# How to screen point defects in crystals that contain hafnium for a target substitution energy

Using PBEsol in the unnamed code, we will calculate the substitution energy of 15 point defects in crystals that contain hafnium one by one until we find one at 2.20 eV, allowing a deviation of 0.20 eV. From earlier calculations we already know the change in volume per atom of each candidate. The table lists them.

```json
[
  {"candidate": "HfO2", "crystal structure": "Pca2_1", "defect": "F-doped, cell of 24 atoms", "change in volume (%)": 1.03},
  {"candidate": "Hf4InN3", "crystal structure": "P6_3/mmc", "defect": "P-doped, cell of 48 atoms", "change in volume (%)": 1.91},
  {"candidate": "ZrHf2Ta3N6", "crystal structure": "P3m1", "defect": "P-doped, cell of 48 atoms", "change in volume (%)": 2.16},
  {"candidate": "HfMoAs4", "crystal structure": "Cm", "defect": "Zn-doped, cell of 36 atoms", "change in volume (%)": -0.09},
  {"candidate": "Zr3HfO8", "crystal structure": "I-42m", "defect": "Y-doped, cell of 48 atoms", "change in volume (%)": 0.93},
  {"candidate": "Zr2Hf2CN3", "crystal structure": "R3m", "defect": "B-doped, cell of 32 atoms", "change in volume (%)": 1.20},
  {"candidate": "HfTi2N3", "crystal structure": "P-3m1", "defect": "C-doped, cell of 24 atoms", "change in volume (%)": 0.64},
  {"candidate": "HfTiSe4", "crystal structure": "Pc", "defect": "Sb-doped, cell of 24 atoms", "change in volume (%)": 1.12},
  {"candidate": "HfMoN2", "crystal structure": "P-6m2", "defect": "Mn-doped, cell of 36 atoms", "change in volume (%)": 0.07},
  {"candidate": "HfTi4N5", "crystal structure": "R-3m", "defect": "P-doped, cell of 40 atoms", "change in volume (%)": 2.92},
  {"candidate": "Hf4WC5", "crystal structure": "R-3m", "defect": "Zr-doped, cell of 30 atoms", "change in volume (%)": 0.35},
  {"candidate": "Hf5Ge3", "crystal structure": "P6_3/mcm", "defect": "Al-doped, cell of 32 atoms", "change in volume (%)": 0.42},
  {"candidate": "ZrHfTi2S8", "crystal structure": "Pm", "defect": "Cu-doped, cell of 24 atoms", "change in volume (%)": 0.80},
  {"candidate": "ZrHfWMo3", "crystal structure": "R3m", "defect": "Fe-doped, cell of 24 atoms", "change in volume (%)": -1.35},
  {"candidate": "HfCo2Sn", "crystal structure": "Heusler", "defect": "Ni-doped, cell of 32 atoms", "change in volume (%)": -0.02}
]
```

For point defects in crystals that contain hafnium, earlier results show a common pattern: when the change in volume per atom is larger, the substitution energy is mostly higher as well. Let's use that to pick candidates. We begin with C-doped HfTi2N3. Its calculated substitution energy is 1.66 eV. This is too low, so a crystal with a larger change in volume per atom is taken next: F-doped HfO2, with 1.03 %. It gives 2.24 eV. At 2.24 eV, F-doped HfO2 meets the target, and the search is complete after two runs.